To find the biaxial strain in the (0001) plane that brings the minimum direct gap of BiSbTeSe2 (R3m) to 0.478 eV (within 0.006 eV), I ran a series of r2SCAN+D3(BJ) calculations with GPAW 26.7.0. Before these calculations, the structures had been relaxed with a different method, PBE+D3(BJ). The choice is limited to -1.2, 0, +1.2 and +2.4 %, so any answer has to be one of those.

The first run, at 0 %, gives 0.555 eV. Too high, but a single run doesn't show the trend. A second run at +1.2 % gives 0.516 eV. Fitting a straight line to the last two runs suggests +2.4 %. The closest setting on offer is +2.4 %, and the result is 0.478 eV. The result is within the tolerance around the target, which ends the search after three runs.